The task is to find the strain along [11-20] under uniaxial stress at which CrCdSe2 (R3m) has a uniaxial stress of 0.287 GPa, within 0.040 GPa. The runs use SevenNet-0 in SevenNet. The set of possible settings is fixed. It consists of -2, -1, +1 and +2 %.

At +1 %, the first run gives 0.205 GPa. Because more stretching needs more tensile stress and the current value is too low, the next setting to try is +2 %. This yields 0.390 GPa. No setting meets the tolerance. +1 % and +2 % are neighbouring settings. The target 0.287 GPa lies between their results, but neither result is close enough. The closer one is +1 %, with 0.205 GPa. A straight line between the two results reaches the target at about +1.4 %.